## Tuning the change in volume per atom of NbN (WC type) by pressure

The aim here is to find the pressure at which the change in volume per atom of NbN (WC type) reaches -1.661 %, within 0.100 %. The calculations use AM05 in VASP 6.6.1. Calculations were possible only at 3, 6, 9 and 12 GPa.

We start at 3 GPa, which gives -0.871 %. Our first run used the outermost setting there is, and the value it gave is too high. That leaves just one side to explore, so we move on to 9 GPa, which yields -2.499 %. Drawing a straight line through the last two results, we expect the target at about 5.9 GPa. The nearest setting we can use is 6 GPa. It gives -1.703 %. Since the result now agrees with the target within the tolerance, no further runs are needed.